Target maximum zone-centre phonon frequency without LO shift 1256.7 cm⁻¹, tolerance 30.0 cm⁻¹, among 12 crystals that contain phosphorus. Calculations one candidate at a time, PET-OMAD-S in UPET 0.3.1.

Volume per atom of each candidate, from earlier calculations:

| candidate | structure | volume per atom (Å³) |
|---|---|---|
| SrPd2P2 | I4/mmm | 17.2 |
| ScPO4 | I-4 | 21.7 |
| Nb2AsP | Pmm2 | 16.4 |
| Ga4P3N | P-4m2 | 17.6 |
| Al2Ga4As3P3 | P3m1 | 21.5 |
| Al4PS3N | P-6m2 | 16.7 |
| Al2Ga2PN3 | Pm | 12.9 |
| In4BiP3 | P-43m | 28.1 |
| Al3Sb2P | I-4m2 | 25.9 |
| Al2PN | Pmn2_1 | 14.6 |
| Al2SbP | P3m1 | 24.5 |
| Ta2NbPO10 | Pm | 12.9 |

Guide for the search: in crystals that contain phosphorus, earlier results pair a larger volume per atom mostly with a lower maximum zone-centre phonon frequency without LO shift. First candidate: Al2SbP, with a maximum zone-centre phonon frequency without LO shift of 398.9 cm⁻¹. A smaller volume per atom should raise the result. Candidate Ta2NbPO10 (12.9 Å³) gives 1242.4 cm⁻¹. This crystal meets the target within tolerance, found after two runs. End of search.